## Target density for Ni3Sb4 (C2/m): a scan over share of Ni replaced by Pd

At which share of Ni replaced by Pd does Ni3Sb4 (C2/m) have a density of 8.89 g/cm³, to within 0.02 g/cm³? We address this with PBEsol calculations in VASP 6.6.1. The set of possible settings was limited to 0, 33.3, 66.7 and 100 %.

We begin at 0 %. The result is 8.63 g/cm³.

Since the first setting lies at one end of the range, a result that is too low leaves only one side open. The search moves to 66.7 %. This run gives 8.88 g/cm³. The tolerance is met, and the search stops after two runs.